Screening crystals that contain phosphorus for a specified band gap

We look among 12 crystals that contain phosphorus for one whose band gap equals 0.32 eV to within 0.05 eV. Each candidate in turn receives a PBEsol+D3(BJ) calculation in GPAW. A relaxation with PBEsol precedes these calculations and fixes the crystal structures. We know the mean atomic mass of all candidates in advance, as the table below shows.

\begin{tabular}{lrr}
\hline
candidate & structure & mean atomic mass (u) \\
\hline
Ga5SbAs2P2 & Cm & 68.2 \\
AlGa2AsP2 & Imm2 & 50.5 \\
GaP & Pa-3 & 50.3 \\
Ga2Sb2As3P & Cm & 79.8 \\
AlGa5P4N2 & Cm & 44.0 \\
Ga2AsP & P-4m2 & 61.3 \\
AlGa2In2As2P3 & Cm & 63.9 \\
In3AsP2 & P3m1 & 80.2 \\
Ga2In2Sb3P & Cm & 95.7 \\
In2PN & P3m1 & 68.7 \\
In6AsP5 & Pm & 76.6 \\
Al3GaAs3P & Pm & 50.8 \\
\hline
\end{tabular}

The choice of the next candidate follows a trend seen in earlier results for crystals that contain phosphorus: a higher mean atomic mass mostly comes with a smaller band gap.

We begin with Ga2AsP, which gives 1.10 eV.

We are above the target and move to Ga2Sb2As3P, whose mean atomic mass of 79.8 u is higher. This gives 0.00 eV.

A straight line through the last two results puts the target at a mean atomic mass of about 74.4 u. Among the remaining candidates, In6AsP5 comes nearest (76.6 u), and it gives 0.36 eV.

Here the result agrees with the target of 0.32 eV, which identifies this crystal as the one sought.